The pressure at which the density of GaTlTeSe (P4mm) reaches 8.986 g/cm³, within 0.060 g/cm³, was determined by calculations with PET-OMAD-S in UPET 0.3.1. Calculations are restricted to the settings 0, 2, 4, 6 and 8 GPa, and no others can be run.

The search was started at 0 GPa, where 8.040 g/cm³ was obtained. Because the result so far was too low and pressure raises the density, 2 GPa was chosen next. It gave 8.422 g/cm³. The step brought the value closer, but not close enough, so 6 GPa was tried next, further in the same direction. It gave 9.014 g/cm³. This agrees with the target of 8.986 g/cm³ within the tolerance. In total, three runs were made. By interpolation between the runs, exactly 8.986 g/cm³ would be reached at about 5.81 GPa.